# Determination of the thickness of a film with (100) faces at which ZnHgSe2 (Pna2_1) attains a specified minimum direct gap

This record addresses the following question: at which thickness of a film with (100) faces does the minimum direct gap of ZnHgSe2 (Pna2_1) reach 1.05 eV, within 0.03 eV? The answer is determined by calculations with r2SCAN in the unnamed code. Calculations are available only at the following settings: 3.6, 7.2, 10.7 and 14.3 Å.

At 3.6 Å, the initial calculation yields 1.74 eV.

A value that is too high at the outermost setting leaves only one direction open. This was the outcome of the first run, and the search continued with 10.7 Å, which gave 1.20 eV.

Continuing in the same direction, the calculation at 14.3 Å gives 1.05 eV.

The search therefore ends, having required three runs in total.